### A screen of crystals of space group P4/mmm that contain oxygen for a given maximum zone-centre phonon frequency without LO shift

We look for a maximum zone-centre phonon frequency without LO shift of 587.5 cm⁻¹, within 20.0 cm⁻¹, among 12 crystals of space group P4/mmm that contain oxygen. Each candidate is calculated separately. The method is HSE06, the unnamed program. We already have the mean nearest-neighbour distance for all candidates from earlier calculations. They are listed below.

| candidate | mean nearest-neighbour distance (Å) |
|---|---|
| InSb2BrO4 | 2.317 |
| Ba6SiGeO2 | 2.903 |
| BaNaTa2O6 | 2.173 |
| Ca2Ti2O5 | 2.086 |
| Ti2Pb2O5 | 2.128 |
| InBi2BrO4 | 2.381 |
| BaNaTi2O6 | 2.120 |
| Sr6SiGeO2 | 2.727 |
| SiGePb6O2 | 2.683 |
| KSrHf2O6 | 2.234 |
| ZnCdO2 | 2.258 |
| KSrNb2O6 | 2.162 |

Earlier results hold a useful hint for crystals of space group P4/mmm that contain oxygen. Those with a larger mean nearest-neighbour distance tend to have a lower maximum zone-centre phonon frequency without LO shift. So the mean nearest-neighbour distance guides the search.

We begin with BaNaTa2O6 and obtain 770.3 cm⁻¹. This lies above the target. So we move to a larger mean nearest-neighbour distance. InBi2BrO4 has 2.381 Å and gives 566.2 cm⁻¹. The straight line through the last two results reaches the target at a mean nearest-neighbour distance of about 2.359 Å, and InSb2BrO4 (2.317 Å) is closest among those left. It gives 581.5 cm⁻¹. This crystal meets the target of 587.5 cm⁻¹. The search ends after three runs.